# The biaxial strain in the (0001) plane at which Na2TaNbO6 (R3) reaches the density I was after

My question here is simple: what biaxial strain in the (0001) plane brings the density of Na2TaNbO6 (R3) to 5.120 g/cm³, give or take 0.010 g/cm³? To find out, I ran PBE calculations in VASP. I could only run the calculations at -2, -1, 0, +1 and +2 %, so the answer has to come from those settings.

I started at 0 % and got 5.188 g/cm³.

So far the value was too high. It is well established that stretching a crystal usually lowers its density, so the next setting to try was +2 %, and it gave 5.040 g/cm³.

Fitting a straight line to the last two runs points to about +0.9 %. The nearest setting, +1 %, gives 5.114 g/cm³.

That result lies within the tolerance, so three runs were all it took.